In this section I look for the pressure that brings the lattice parameter a of ZrTaSi2 (Pmmm) to 3.6600 Å, within 0.0040 Å, with calculations done in VASP 6.6.1 at the PBE level. Only the settings 0, 4, 8, 12 and 16 GPa were available for the runs.

I started with a run at 0 GPa, which gives 3.7414 Å. It is known that pressure usually shortens the lattice parameters. As the current value was too high, this pointed towards 8 GPa, and that run returned 3.6960 Å. According to a straight line through the last two points, the target lies at about 14.3 GPa. The nearest setting that can be used is 16 GPa, which gives 3.6621 Å. This value is sufficiently close to the target, and so no further runs were needed.